**Matching a wanted volume per atom among crystals of two elements**

One by one, 10 crystals of two elements can be calculated with PBE in the unnamed code. The question is which of them has a volume per atom of 40.6 Å³, within 0.7 Å³.

We already have the mean atomic mass of each crystal, as listed here.

| candidate | mean atomic mass (u) |
|---|---|
| NbCl (P4/nmm) | 64.18 |
| Si2N (Immm) | 23.39 |
| Ta4O (P-6m2) | 147.96 |
| Si3C2 (P6/mmm) | 21.66 |
| Co2W (P-62m) | 100.57 |
| PtH (NiAs type) | 98.04 |
| Ge3Sb2 (R-3m) | 92.28 |
| PC2 (C2/m) | 18.33 |
| Tl4Br (Im-3m) | 179.48 |
| Ta4Mo (P4/mmm) | 163.95 |

Within crystals of two elements, earlier results link a higher mean atomic mass to a larger volume per atom in most cases. That link steers the choice.

1. First up is Ta4O, which gives 23.1 Å³.
2. That is too low, so the next candidate should have a higher mean atomic mass: Tl4Br, at 179.48 u. It gives 40.3 Å³.

This crystal meets the target, and the search stops here.